The task is to find the thickness of a film with (100) faces that brings the minimum direct gap of K2S3 (Cmc2_1) to 1.66 eV, within 0.03 eV. Each run is a PBEsol calculation in GPAW. Runs are available only at 3.6, 7.1, 10.7 and 14.3 Å.

The starting point is 14.3 Å. There the value is 1.31 eV. The first run used an extreme setting. Its value is too low. Only settings on one side remain. The next run uses 10.7 Å. It gives 1.39 eV. The value moved toward the target but did not reach it. We continue to 3.6 Å, which gives 1.95 eV. The target is bracketed by 3.6 Å and 10.7 Å. A run at 7.1 Å, inside that range, gives 1.66 eV. The result is close enough to 1.66 eV. The search is complete after four runs.

Below, each run appears once, in the order in which it was made.

```
thickness (Å)  minimum direct gap (eV)
14.3                              1.31
10.7                              1.39
3.6                               1.95
7.1                               1.66
```